To find which of 11 crystals of two elements came to a maximum zone-centre phonon frequency without LO shift of 1105.1 cm⁻¹, within 20.0 cm⁻¹, candidates were calculated singly in the chgnet package with CHGNet 0.3.0+D3(BJ).

The following table lists the volume per atom of every candidate, as obtained in earlier calculations.

```json
[
  {"candidate": "K3P (P6_3/mmc)", "volume per atom (Å³)": 34.119},
  {"candidate": "MgI2 (CdI2 type)", "volume per atom (Å³)": 33.159},
  {"candidate": "CrF2 (P2_1/c)", "volume per atom (Å³)": 12.999},
  {"candidate": "SnSe2 (CdI2 type)", "volume per atom (Å³)": 24.580},
  {"candidate": "InF3 (ReO3 type)", "volume per atom (Å³)": 18.130},
  {"candidate": "SiO2 (P3_221)", "volume per atom (Å³)": 12.697},
  {"candidate": "TiS3 (P2_1/m)", "volume per atom (Å³)": 17.713},
  {"candidate": "InSe (R3m)", "volume per atom (Å³)": 29.105},
  {"candidate": "GaS (P-6m2)", "volume per atom (Å³)": 20.685},
  {"candidate": "CdTe (zinc blende)", "volume per atom (Å³)": 34.664},
  {"candidate": "GaTe (P-6m2)", "volume per atom (Å³)": 29.686}
]
```

Among crystals of two elements, a larger volume per atom had mostly gone with a lower maximum zone-centre phonon frequency without LO shift in earlier results. The choice was guided by this.

The calculation for GaS, the starting candidate, gave 297.8 cm⁻¹.

Too low. The search moved to a smaller volume per atom and chose SiO2, at 12.697 Å³, which gave 1094.8 cm⁻¹.

SiO2 met the target with 1094.8 cm⁻¹, after two runs.